Which of 12 films with (001) faces that contain oxygen has a band gap of 2.51 eV, within 0.10 eV, was determined by calculating the band gap of the candidates one by one with PBEsol in VASP 6.6.1. Below, the mean nearest-neighbour distance known from earlier calculations is tabulated for each of the candidates.

| candidate | crystal structure | film | mean nearest-neighbour distance (Å) |
|---|---|---|---|
| BaO(001) | rock salt | 8.4 Å | 2.684 |
| NbNO(001) | P2_1/c | 7.6 Å | 1.927 |
| AgAsO2(001) | C2 | 12.6 Å | 1.899 |
| TaAlO4(001) | P2/c | 9.8 Å | 1.866 |
| HfO2(001) | P4_2/mnm | 4.8 Å | 1.983 |
| Fe2CoO3(001) | – | 13 Å, Fe at the surface | 2.071 |
| WPbO4(001) | I4_1/a | 6.0 Å | 1.929 |
| La2SO6(001) | C2/c | 15.9 Å | 1.855 |
| NaClO3(001) | P2_1/m | 18.7 Å | 1.696 |
| HfSnO4(001) | P2_1/c | 5.3 Å | 1.970 |
| SnSO(001) | P2_13 | 11.5 Å | 2.167 |
| NaSbO2(001) | C2/c | 6.6 Å | 2.066 |

For films with (001) faces that contain oxygen, earlier results indicate that the band gap is mostly smaller when the mean nearest-neighbour distance is larger. This relation was applied in selecting the candidates.

The search was started with NaSbO2(001), giving 1.52 eV.

Since the value fell short of the target, TaAlO4(001), with a smaller mean nearest-neighbour distance of 1.866 Å, was calculated next, yielding 2.96 eV.

A straight line through the last two results put the target at a mean nearest-neighbour distance of about 1.929 Å. Of the candidates left, WPbO4(001) came nearest, at 1.929 Å, and gave 2.63 eV.

Fitting a straight line to the last two results pointed to a mean nearest-neighbour distance of about 1.952 Å. Next was HfSnO4(001), with 1.970 Å, the nearest available. Result: 2.47 eV.

With this value, the crystal sought was found, and no further candidates were examined.